At which strain along [110] under uniaxial stress does the volume per atom of LuYMgOs (F-43m) come to 21.55 Å³, within 0.01 Å³? I answered this with PET-OMat-S calculations in UPET. The available settings are -0.8, 0, +0.8 and +1.6 %. No runs are possible between or beyond these values.

My first run was at 0 %. It gave 21.50 Å³.
The current value is too low. Stretching a crystal usually gives it more volume, so I chose +1.6 % as the next setting. It gave 21.61 Å³.
The last two runs put the target at about +0.73 % on a straight line. At +0.8 %, the nearest available setting, I got 21.55 Å³.
Since this lies within the tolerance, no further runs were needed. The search took three runs in total.

Here is the complete list of runs, in the sequence in which I made them:

| strain (%) | volume per atom (Å³) |
|---|---|
| 0 | 21.50 |
| 1.6 | 21.61 |
| 0.8 | 21.55 |